For SnSiO4 (P2), the biaxial strain in the (100) plane was sought at which the strain normal to the plane equalled 0.829 % to within 0.100 %. The strain normal to the plane was calculated with PBEsol using VASP 6.6.1. The calculations were restricted to -1.6, -0.8, +0.8 and +1.6 %, and no other settings were available.

Starting at +1.6 %, the calculation gave a value of −1.073 %. The current value was too low, and because a crystal that is stretched in a plane usually gets thinner across it, the search turned to the side this implied. At +0.8 % the result was −0.530 %.

Although the previous step moved towards the target, it fell short, and a run at −1.6 % followed. The result was 1.119 %. The results at −1.6 % and +0.8 % bracketed the target. A run at −0.8 %, which lay between them, gave 0.564 %. The target of 0.829 % lay between the results for the neighbouring settings −1.6 % and −0.8 %, but neither came within the tolerance. The closer of the two was −0.8 %, with 0.564 %. A straight-line interpolation between the two results placed the target at about −1.18 %.

All runs from the preceding account are collected in the table below, in chronological order.

```
strain (%),normal strain (%)
1.6,-1.073
0.8,-0.530
-1.6,1.119
-0.8,0.564
```